# Finding a target minimum direct gap among crystals of space group Pm that contain nitrogen

Which of these 10 crystals of space group Pm that contain nitrogen has a minimum direct gap of 1.99 eV, to within 0.02 eV? We find out by calculating candidates one after another with revTPSS in VASP. Before these calculations, the structures were relaxed with a different method, PBE. The mean atomic mass of each candidate is already known and is listed below.

```
candidate  mean atomic mass (u)
ScGa2BN4                     31
Si3Ge3N8                     30
Zr3Si3N8                     34
ScAlGa2N4                    33
YAlGa2N4                     39
ScAl2BN4                     21
Ti3Si3N8                     24
Hf3Si3N8                     52
Ga3AlN4                      37
ScIn2BN4                     43
```

For crystals of space group Pm that contain nitrogen, earlier results point to a trend: as the mean atomic mass goes up, the minimum direct gap mostly goes down. So a higher mean atomic mass suggests a smaller minimum direct gap, and we pick accordingly.

First up is ScGa2BN4, with a minimum direct gap of 2.40 eV. That is too high, so we move to a crystal with a higher mean atomic mass: Ga3AlN4, at 37 u. It gives 2.09 eV. Linear estimate from the last two results: a mean atomic mass of about 39 u. Among the candidates left, YAlGa2N4 is closest (39 u) and gives 1.98 eV. This is the crystal we were looking for, so the search stops after three runs.